Here we search among 10 crystals of space group Pm for a crystal with a band gap of 1.421 eV, give or take 0.050 eV. Each candidate is calculated separately with PBEsol+D3(BJ) in GPAW. Before these calculations, the crystal structures had already been relaxed with a different method, PBEsol.

The table below gives the mean atomic mass of each candidate, a value we already know before the search begins.

```json
[
  {"candidate": "Zn2Hg4Te3Se3", "mean atomic mass (u)": 129.4},
  {"candidate": "Al2InSbN4", "mean atomic mass (u)": 43.3},
  {"candidate": "InAg7AuBi", "mean atomic mass (u)": 127.6},
  {"candidate": "Ga2AsN", "mean atomic mass (u)": 57.1},
  {"candidate": "Ga2SbN", "mean atomic mass (u)": 68.8},
  {"candidate": "Al2Ga2SbP3", "mean atomic mass (u)": 51.0},
  {"candidate": "Al3GaAs3P", "mean atomic mass (u)": 50.8},
  {"candidate": "Al3InP4", "mean atomic mass (u)": 40.0},
  {"candidate": "Ga2PN", "mean atomic mass (u)": 46.1},
  {"candidate": "Mg3Zn4CdO8", "mean atomic mass (u)": 35.9}
]
```

For crystals of space group Pm, earlier results suggest that a higher mean atomic mass usually goes together with a smaller band gap. This gives us a useful hint about which candidate to try next.

A first calculation for Zn2Hg4Te3Se3 gives 0.000 eV.

The result is too low. Following our rule, we turn to Al3InP4, which has a lower mean atomic mass of 40.0 u, and obtain 1.452 eV.

So this is the crystal we were looking for, with a result close enough to 1.421 eV. The search took two runs.